The uniaxial stress of SiO2 (rutile) as a function of strain along [110] under uniaxial stress

We want to find the strain along [110] under uniaxial stress at which the uniaxial stress of SiO2 (rutile) comes to 8.4 GPa, to within 1.0 GPa, and use non-SCC DFTB calculations in DFTB+ for this purpose. Runs exist for -2, -1, +1 and +2 % and for no other settings, so the question has to be answered on this grid.

The first run, at -1 %, gives -6.7 GPa.

Our current result is too low. We know from physics that more stretching needs more tensile stress. This points to +1 % as the next setting, and the calculation gives 6.1 GPa.

The change was in the right direction, yet too small. Going further, to +2 %, gives 11.6 GPa.

At this point the target of 8.4 GPa is bracketed by the neighbouring settings +1 % and +2 %, yet both results still miss the tolerance. The closest result belongs to +1 %, namely 6.1 GPa. If we join the two results by a straight line, it crosses the target at about +1.4 %.